Which of 11 crystals that contain lead has a minimum direct gap of 2.326 eV, within 0.090 eV? The minimum direct gap is calculated with LDA in FLEUR, one candidate at a time. The structures were relaxed beforehand with PBE. For all candidates the mean atomic mass is known beforehand:

| candidate | structure | mean atomic mass (u) |
|---|---|---|
| CaZr2PbO6 | P4/mmm | 52.6 |
| Pb8TeSeS6 | R-3m | 128.5 |
| PbTe | zinc blende | 167.4 |
| Pb4Te3Se | R-3m | 161.3 |
| PbSbAsO6 | P312 | 55.5 |
| CaPb2Cl6 | I4/mmm | 74.1 |
| TiSnPb2O6 | Fm-3m | 67.7 |
| PbZrO3 | Amm2 | 69.3 |
| PbZrO3 | P4mm | 69.3 |
| Cd2PbF6 | I4/mmm | 60.7 |
| Mg2PbSe2S | P-3m1 | 74.3 |

Among crystals that contain lead, a higher mean atomic mass mostly goes with lower values of minimum direct gap, according to earlier results. The search uses this.

Calculated first, PbTe gives 1.090 eV.

The value is too low, so Pb8TeSeS6 is tried next for its lower mean atomic mass of 128.5 u. It gives 0.401 eV.

The result for Pb8TeSeS6 moved away from the target, against the rule of thumb, so the mean atomic mass is not all that counts. The search goes on. With the value too low, the next choice is CaZr2PbO6, which has a lower mean atomic mass of 52.6 u and gives 2.782 eV.

A straight line through the last two results puts the target at a mean atomic mass of about 67.1 u. Of the crystals left, TiSnPb2O6 comes nearest (67.7 u), and it gives 2.462 eV.

Through the last two results, a straight line meets the target near a mean atomic mass of 74.1 u. CaPb2Cl6, with 74.1 u, is closest of those left and gives 2.377 eV.

The search therefore ends here with the crystal sought.